# Finding the strain along [100] under uniaxial stress that gives GeSnO4 (Cmmm) a target band gap

The task is to find the strain along [100] under uniaxial stress that gives GeSnO4 (Cmmm) a band gap of 0.24 eV, to within 0.01 eV. The runs use AM05 in SIESTA 5.4.2. Calculations are available only at the following settings: 0, +0.5, +1 and +1.5 %.

A first calculation at +1 % yields 0.27 eV. The result exceeds the target. A second run at +0.5 %, needed to find the direction, yields 0.30 eV. Drawing a straight line through the last two results puts the target near +1.50 %. At the nearest setting, +1.5 %, the result is 0.24 eV. With 0.24 eV at +1.5 %, the target of 0.24 eV is met. The search took three runs.